The goal is a volume per atom of 11.745 Å³ for TiSiC2 (P-4m2), within 0.010 Å³. We vary the biaxial strain in the (110) plane and calculate each setting with PBEsol in VASP 6.6.1. We can run the calculations only at -2, -1, 0, +1 and +2 %.

We begin with 0 %, which gives 11.632 Å³. So far the result is too low. We know that stretching a crystal usually gives it more volume, so the next run uses +1 % and gives 11.694 Å³. Fitting a straight line to the last two runs puts the target near +1.8 %. We take +2 %, the closest setting, which yields 11.739 Å³. This meets the target of 11.745 Å³ within the tolerance, which ends the search after three runs.